The question is which biaxial strain in the (0001) plane brings the volume per atom of WN (WC type) to 10.30 Å³, within 0.02 Å³. Calculations with PBE in SIESTA answer it. The set of possible settings is limited to -1.6, -0.8, 0, +0.8 and +1.6 %.

Starting at 0 % yields 10.40 Å³. So far the result is too high. Since stretching a crystal usually gives it more volume, the next setting is -1.6 %. It gave 10.18 Å³. A straight line through the last two results points to roughly -0.73 %. The next run uses -0.8 %, the nearest setting. It yields 10.29 Å³. This is within the tolerance. The search ends.